Which biaxial strain in the (0001) plane gives Li2BrCl (P3m1) a maximum zone-centre phonon frequency without LO shift of 371.21 cm⁻¹, within 1.00 cm⁻¹? This is found by calculation, with r2SCAN in the unnamed plane-wave code. Runs are possible only at -1, 0, +1 and +2 %.

The first run, at -1 %, gives 378.93 cm⁻¹. Since the first run sat at the edge of the available settings and its value was too high, the remaining settings all lie on one side. Of these, 0 % is tried next and gives 371.07 cm⁻¹. The result is within the tolerance. The search is complete after two runs. An interpolation between the runs gives about -0.02 % for exactly 371.21 cm⁻¹.